### The mean nearest-neighbour distance of crystals that contain sulfur and the selection of a candidate

Which of 11 crystals that contain sulfur has a mean nearest-neighbour distance of 2.617 Å, within 0.020 Å, is settled here by calculating the candidates one after another with PET-OMAD-S in UPET. The mean atomic mass is already known for every candidate and is listed below.

| candidate | structure | mean atomic mass (u) |
|---|---|---|
| CdHgTeS | P3m1 | 118.2 |
| Mg2Zn2Cd2Se5S | P3m1 | 69.3 |
| Ta2Nb2TeC2S | Pmm2 | 91.4 |
| BeCdSeS | Pmm2 | 58.1 |
| CdZnS2 | R-3m | 60.5 |
| ScS | rock salt | 38.5 |
| RbCuS2 | Cmcm | 53.3 |
| NaScTeS | P2_1/m | 56.9 |
| ScPS2 | C2/c | 35.0 |
| Li2CuS2 | P-4m2 | 28.3 |
| Cs2S | Pnma | 99.3 |

Within crystals that contain sulfur, earlier results show that the mean nearest-neighbour distance is mostly larger where the mean atomic mass is higher. This tendency guides the selection.

With CdZnS2 as the first candidate, the result is 2.569 Å. With the value too low, Ta2Nb2TeC2S follows, having a higher mean atomic mass of 91.4 u. It gives 2.375 Å. Against the rule of thumb, Ta2Nb2TeC2S lands further from the target, which shows that mean atomic mass alone does not decide the outcome. The search goes on. Since the value is too low, a crystal with a higher mean atomic mass is chosen next. This is CdHgTeS, with 118.2 u, and it gives 2.610 Å. Here the tolerance is met, and this crystal is the one that was looked for.